### The strain along [100] under uniaxial stress at which Ge3SnO8 (C2/m) reaches a given band gap

To find the strain along [100] under uniaxial stress at which Ge3SnO8 (C2/m) has a band gap of 2.13 eV (within 0.01 eV), calculations were run with r2SCAN using VASP 6.6.1. The settings covered by the runs are -2, -1, 0, +1 and +2 %. No other settings can be checked with this data.

The first run, at 0 %, gives 2.04 eV. Too low so far. A second point is needed to find the direction, and the run at +2 % gives 2.00 eV. This step went the wrong way. Trying -1 %, on the other side, gives 2.07 eV. The result came closer to the target but did not reach it, so the search continues to -2 %. There the result is 2.13 eV. This is within the tolerance, and the search ends after four runs.

The table below lists all of the runs described above, in the order in which they were made.

\begin{tabular}{lr}
\hline
strain (\%) & band gap (eV) \\
\hline
0 & 2.04 \\
2 & 2.00 \\
-1 & 2.07 \\
-2 & 2.13 \\
\hline
\end{tabular}